Using MACE-MPA-0 in MACE, the transverse speed of sound is calculated for one candidate after another, in order to find which of 12 crystals that contain selenium reaches 1.94 km/s within 0.06 km/s. The following table gives the mean atomic mass of all candidates, as known beforehand.

```
candidate	structure	mean atomic mass (u)
Hf2Si2SeS	P4mm	87.4
CdHg2Se3	P3m1	125.1
Cs2TeSe2	Cmc2_1	110.3
Mg2Mn3AlSe8	R-3m	62.3
Be2Cd4Se3S3	P3m1	66.7
Sr2CaSe3	P-3m1	75.4
MgAg2SiSe4	I-4	73.0
Zn8SeS6O	F-43m	50.6
Mg5SeS4	R3m	32.9
Ge4TeSe3	R3m	81.9
In2CdTe2Se2	Aem2	107.9
Ge5Se3S2	C2/m	66.4
```

Among crystals that contain selenium, the transverse speed of sound has in earlier results mostly fallen as the mean atomic mass rises, and the search is guided accordingly.

Starting with MgAg2SiSe4, the calculated transverse speed of sound is 1.66 km/s.

Since the value is too low, a candidate with a lower mean atomic mass is chosen, namely Mg2Mn3AlSe8 (62.3 u). The calculation gives 1.93 km/s.

This crystal therefore satisfies the condition, and the search ends after two runs.